We want the strain along [110] under uniaxial stress at which Zn2GaAgSe4 (I-42m) has a volume per atom of 24.207 Å³. A deviation of up to 0.020 Å³ is acceptable. The calculations use HSE06 in the unnamed plane-wave code. Runs are available only at -2.4, -1.2, 0, +1.2 and +2.4 %.

We begin at 0 %. The result is 24.104 Å³. At this point the value is too low. A known fact helps here: stretching a crystal usually gives it more volume. It points the search toward +1.2 %. The value for +1.2 % is 24.207 Å³. The target was 24.207 Å³. This result lies within the tolerance, so we stop after two runs.